The target is an elastic constant C12 of 84.3 GPa, with a tolerance of 5.0 GPa, among 12 crystals of space group Im-3m. Each candidate is calculated separately with SevenNet-0 in SevenNet 0.13.0. The formation energy of each candidate is already known from earlier calculations:

```json
[
  {"candidate": "W3Sb7", "formation energy (eV/atom)": 0.12},
  {"candidate": "Hf3NbAl12", "formation energy (eV/atom)": -0.45},
  {"candidate": "Ba4Sn3PbO12", "formation energy (eV/atom)": -2.10},
  {"candidate": "V3Sb7", "formation energy (eV/atom)": -0.06},
  {"candidate": "Ba4HfSn3O12", "formation energy (eV/atom)": -2.54},
  {"candidate": "Ba4ZrSn3O12", "formation energy (eV/atom)": -2.51},
  {"candidate": "Nb4Co7Ge6", "formation energy (eV/atom)": -0.40},
  {"candidate": "MnAl3Ni4", "formation energy (eV/atom)": -0.49},
  {"candidate": "FeMo7", "formation energy (eV/atom)": 0.04},
  {"candidate": "AgMo7", "formation energy (eV/atom)": 0.19},
  {"candidate": "Al7Pt3", "formation energy (eV/atom)": -0.81},
  {"candidate": "Ta7In", "formation energy (eV/atom)": 0.09}
]
```

For crystals of space group Im-3m, earlier results link a higher formation energy to a higher elastic constant C12 in most cases. This is used to pick the next candidate.

The first candidate is Ta7In, with an elastic constant C12 of 173.7 GPa. That is too high, so the next pick has a lower formation energy: Ba4ZrSn3O12, with -2.51 eV/atom. It gives 85.3 GPa. That is within the tolerance, so this crystal is the one being looked for.